The task is to find the share of Se replaced by S giving VCu3Se4 (P-43m) a formation energy of -0.480 eV/atom, to within 0.009 eV/atom. Runs are done with PBEsol in Quantum ESPRESSO. Calculations can be run at 0, 25, 50, 75 and 100 % and at no other settings.

At 100 %, the first run gives -0.637 eV/atom. Since the first run, at an extreme setting, came out too low, settings on only one side are left. Next: 75 %, giving -0.595 eV/atom. A straight line through the last two results meets the target at about 7 %, so we run at the nearest available setting, 0 %, and get -0.461 eV/atom. The target lies between the results at 0 % and 75 %, so the next run is at 50 %, between them. It gives -0.552 eV/atom. The results at 0 % and 50 % bracket the target. A run at 25 %, between the two, gives -0.507 eV/atom. No setting meets the target. 0 % and 25 % are neighbours and bracket -0.480 eV/atom, yet both miss the tolerance. Closest: 0 %, at -0.461 eV/atom. Linear interpolation places the target near 10 %.